Aim: among 8 crystals that contain antimony, find one with a maximum zone-centre phonon frequency without LO shift of 233 cm⁻¹, within 10 cm⁻¹. Candidates are calculated one by one with PET-MAD-S 1.6 in UPET.

Values of mean nearest-neighbour distance for the candidates come from earlier calculations and are given below.

| candidate | structure | mean nearest-neighbour distance (Å) |
|---|---|---|
| Ga2InSb3 | Imm2 | 2.68 |
| LuSbN2F2 | P-4m2 | 2.10 |
| Cd3SbAs | Cmme | 2.77 |
| AlGaSbP3 | Imm2 | 2.42 |
| In3SbAs2 | P2/m | 2.87 |
| Al2GaIn2Sb5 | R3m | 2.71 |
| In7Sb6As | R3m | 2.79 |
| Al2Ga3Sb3P2 | Imm2 | 2.47 |

Earlier results suggest a rule for crystals that contain antimony. Those with a larger mean nearest-neighbour distance mostly show a lower maximum zone-centre phonon frequency without LO shift, and the next candidate is picked accordingly. First candidate: Cd3SbAs. It gives 178 cm⁻¹. That is too low, so next comes a crystal with a smaller mean nearest-neighbour distance: Ga2InSb3, at 2.68 Å. It gives 213 cm⁻¹. Since the value is too low, Al2Ga3Sb3P2 is chosen for its smaller mean nearest-neighbour distance of 2.47 Å. Its result is 420 cm⁻¹. The search ended without a match. The results so far and the rule guiding the search put the mean nearest-neighbour distance of the wanted crystal between 2.47 Å and 2.68 Å. No untried candidate falls in that range. The closest result was that of Ga2InSb3, at 213 cm⁻¹.